The question is at which share of Se replaced by S the band gap of Bi3SbSe6 (single layer) equals 1.277 eV, to within 0.010 eV. It is answered by HSE06@PBE calculations carried out in GPAW 26.7.0. The crystal structures were relaxed beforehand with PBEsol. Runs are available only at the following settings: 0, 8.3, 41.7 and 100 %.

First run: setting 0 %, result 1.225 eV.

The first run used a setting at one end of the available range and gave a value below the target. Only settings on one side remain. The next run uses 41.7 % and gives 1.274 eV. This is within the tolerance, and the search ends.